This entry documents a search among 12 crystals that contain arsenic for a density of 4.2 g/cm³ (tolerance 0.1 g/cm³), evaluating candidates individually with PBE in VASP.

The mean atomic mass, known for all candidates, is given in the table below.

| candidate | mean atomic mass (u) |
|---|---|
| K4ZnAsP (R3m) | 47 |
| SnAs2Te2S2 (I-4m2) | 84 |
| Al5GaInAs7 (Cm) | 60 |
| YCd4AsO4 (P4/mmm) | 68 |
| AlBBiAs (P3m1) | 80 |
| Ti4AsC (I-4m2) | 46 |
| Y3ZnTlAsP3 (R3m) | 78 |
| Al2In3As3N2 (Cm) | 65 |
| Na4Au2SbAs (Amm2) | 85 |
| BeSiAs2 (R3m) | 47 |
| MgSiAs2 (I-42d) | 51 |
| Ge5As3 (Pm-3m) | 73 |

For crystals that contain arsenic, earlier results indicate that mean atomic mass and density mostly rise together. Candidates with a higher mean atomic mass are therefore expected to have a higher density. BeSiAs2 is taken first. Its density comes out as 4.0 g/cm³. This result is too low. A crystal with a higher mean atomic mass is therefore next. This is MgSiAs2, with a mean atomic mass of 51 u. It gives 3.5 g/cm³. Contrary to the tendency assumed, MgSiAs2 gives a result further from the target. Other factors besides the mean atomic mass evidently play a part. Since the result is below target, Al5GaInAs7 is chosen for its higher mean atomic mass of 60 u. It gives 4.1 g/cm³. As the result falls within the tolerance, this crystal is the one the search was for.